Target: a shear modulus of 31 GPa, within 2 GPa. Candidates: 13 crystals that contain bismuth. Method: SevenNet-l3i5 in SevenNet 0.13.0, one calculation per candidate.

Earlier calculations already give the volume per atom of each candidate:

```
candidate              volume per atom (Å³)
Pd3Bi2O2 (R-3m)                       18.99
K4TaBiSb2O12 (I4/mmm)                 13.62
GaBiO4 (P3_121)                       17.12
Ba2PbBiS6 (C2/m)                      27.99
Na3CaBiSe4 (P-43m)                    32.93
Li6BiAsO8 (P2)                         9.76
ScTiBi2O6 (R3)                        13.41
Al3BiO6 (Cm)                          12.16
MgSnBi2 (R3m)                         39.79
GaBiO3 (C2/m)                         13.82
LiHf2BiO6 (R3)                        13.24
Bi8TeSe3O8 (C2/m)                     19.50
Al2BiP (R-3m)                         21.40
```

In earlier results for crystals that contain bismuth, a lower shear modulus mostly came with a larger volume per atom, so the volume per atom serves as a guide.

The first candidate is Na3CaBiSe4, with a shear modulus of 7 GPa. Too low, so the next pick has a smaller volume per atom. That is Al2BiP, at 21.40 Å³, and it comes out at 25 GPa. Joining the last two results with a straight line suggests a volume per atom near 17.56 Å³. Among those left, GaBiO4 is nearest with 17.12 Å³. It comes out at 4 GPa. The result for GaBiO4 moved away from the target, against the rule of thumb, so volume per atom is not all that counts. The search goes on. Since the value falls short, we turn to Li6BiAsO8, with a smaller volume per atom of 9.76 Å³. The result is 48 GPa. A straight line through the last two results puts the target at a volume per atom of about 12.60 Å³. Of the crystals left, Al3BiO6 comes nearest, at 12.16 Å³, and gives 32 GPa. That matches 31 GPa closely enough, so this crystal is the one.